Which strain along [100] under uniaxial stress brings the mean nearest-neighbour distance of Si2GeC (Cm) to 2.0280 Å? We accept anything within 0.0009 Å. To find out, we run PET-OMAD-S in UPET. The catch is that runs exist for -2.4, -1.2, 0, +1.2 and +2.4 % and for nothing in between.

We start at 0 %. The result is 2.0192 Å. The value came out too low. What we know is that stretching a crystal usually moves its atoms apart. So +1.2 % is the sensible next step. It gives 2.0235 Å.

Draw a straight line through the last two runs. It hits the target at about +2.5 %. The nearest setting we can use is +2.4 %, and it gives 2.0277 Å. That is close enough to the target. The search took three runs.

All the runs are collected in the table that follows. The order is the order in which they were made.

\begin{tabular}{lr}
\hline
strain (\%) & mean nearest-neighbour distance (Å) \\
\hline
0 & 2.0192 \\
1.2 & 2.0235 \\
2.4 & 2.0277 \\
\hline
\end{tabular}